Which of 11 crystals of space group R3m that contain tin has an effective electron mass of 0.127 mₑ, within 0.020 mₑ? The effective electron mass is calculated for one candidate at a time with PBE in VASP.

The minimum direct gap of each candidate is known from earlier calculations. The table lists it.

```
candidate     minimum direct gap (eV)
SiSn                            0.351
Zr3Sn2Pb5O15                    2.648
HfSnPb2O6                       3.000
GeSnTeS                         0.437
Mg4SnTeSe4                      1.313
Zn4SnS5                         1.509
Zn4SnTeSe4                      0.660
SiGeSn2O8                       2.217
ZrSnPb2O6                       2.968
TiSnPb2O6                       2.562
ZrHfNi2Sn2                      0.904
```

The candidates are crystals of space group R3m that contain tin. In earlier results for such crystals, a larger minimum direct gap mostly went with a larger effective electron mass. This rule guides the search. ZrHfNi2Sn2 goes first and gives 0.543 mₑ. The result lies above the target. Next is SiSn, with a smaller minimum direct gap of 0.351 eV. It gives 0.124 mₑ. Its value meets the target of 0.127 mₑ. This is the crystal that was looked for.